Using r2SCAN in the unnamed plane-wave code, we search for the biaxial strain in the (001) plane at which the density of Sr2ZrHfO6 (I4/m) equals 6.43 g/cm³, give or take 0.01 g/cm³. Since calculations could be done at -0.8, 0, +0.8 and +1.6 % only, the question must be answered among these values.

At 0 %, the starting point, the result is 6.51 g/cm³.

At present the result is too high. We know that stretching a crystal usually lowers its density, and this points towards +0.8 %. That setting gives 6.43 g/cm³. The result is therefore acceptable and no further runs are needed.